**Setting the mean nearest-neighbour distance of Ti3VW2N6 (Amm2) by pressure**

Target: a mean nearest-neighbour distance of 2.1139 Å for Ti3VW2N6 (Amm2), within 0.0006 Å. Setting: pressure. Method: PET-OMat-S in UPET 0.3.1. Runs can be done only at 0, 2, 4 and 6 GPa, and at no other settings.

We start at 0 GPa, which gives 2.1175 Å. 4 GPa comes next, because the value is too high and pressure usually brings the atoms closer together. This run gives 2.1096 Å.

Using a straight line through the two latest runs, the estimate is about 1.8 GPa. The nearest setting available is 2 GPa. Result: 2.1135 Å. That falls within tolerance, which finishes the search in three runs.